Which biaxial strain in the (001) plane brings the mean nearest-neighbour distance of W4Se7S (Pm) to 2.4732 Å, give or take 0.0006 Å? The answer comes from PET-OMAD-S+D3(BJ) calculations in UPET 0.3.1. The data set covers -1, -0.5, 0, +0.5 and +1 % and no intermediate settings.

A first calculation at −0.5 % yields 2.4763 Å. So far the result is too high, and stretching a crystal usually moves its atoms apart. This points to −1 % as the next setting. It gives 2.4733 Å. This is within the tolerance, so the search ends here.